## The effective hole mass of crystals of space group P3m1 and a search for a chosen value

Which of 10 crystals of space group P3m1 has an effective hole mass of 0.37 mₑ, within 0.01 mₑ? To find out, we calculate the effective hole mass with r2SCAN in the unnamed plane-wave code, one candidate at a time.

The following table gives, for each candidate, the minimum direct gap found in earlier calculations.

| candidate | minimum direct gap (eV) |
|---|---|
| Si4SnC5 | 2.61 |
| Sc4AlBN6 | 2.61 |
| ZnCdTe2 | 1.24 |
| AlGa2In3N6 | 0.54 |
| Al6Sb2AsP3 | 1.03 |
| Zn3TeS2 | 0.77 |
| Si4GeC5 | 3.27 |
| ZnCdHgTe3 | 0.49 |
| Si5PbC6 | 1.18 |
| Si4PbC5 | 1.23 |

Earlier results for crystals of space group P3m1 show that those with a larger minimum direct gap mostly have a larger effective hole mass. We used this to guide our choice of candidates.

The first candidate is Sc4AlBN6, and its effective hole mass comes out as 4.69 mₑ. We need to bring the value down, so the next crystal should have a smaller minimum direct gap. We pick ZnCdHgTe3 (0.49 eV) and get 0.12 mₑ. A linear estimate from the last two results points to a minimum direct gap of roughly 0.61 eV. Among the crystals not yet calculated, AlGa2In3N6 is nearest at 0.54 eV, and we obtain 0.37 mₑ. The crystal AlGa2In3N6 meets the target with 0.37 mₑ, after three runs.